The question addressed here is what strain along [010] under uniaxial stress gives Si3Ge3SnC (Amm2) a mean nearest-neighbour distance of 2.2585 Å, within 0.0007 Å. It is answered by a sequence of PBE calculations in CP2K 2026.2. Calculations are available only at the following settings: -2, -1, 0, +1 and +2 %.

A first calculation at 0 % returns 2.2509 Å. So far the result is too low. It is known that stretching a crystal usually moves its atoms apart. The search therefore moves to +1 %, which yields 2.2547 Å. From the last two runs, a linear estimate puts the target at about +2.0 %. Of the settings available, +2 % lies closest, and there the result is 2.2588 Å. This is close enough to the target of 2.2585 Å to satisfy the tolerance. The search therefore ends, having required three runs.